This page tracks a search: what biaxial strain in the (001) plane brings the mean nearest-neighbour distance of SiGeSn2O8 (Immm) to 1.901 Å, to within 0.002 Å? The calculations use PBE in GPAW 26.7.0. Only 0, +1, +2 and +3 % are available as settings for the runs.

The first run, at +3 %, gives 1.929 Å. With the value too high, we turn to +1 %, because stretching a crystal usually moves its atoms apart. This run gives 1.901 Å. That is within the tolerance, so no further runs are needed.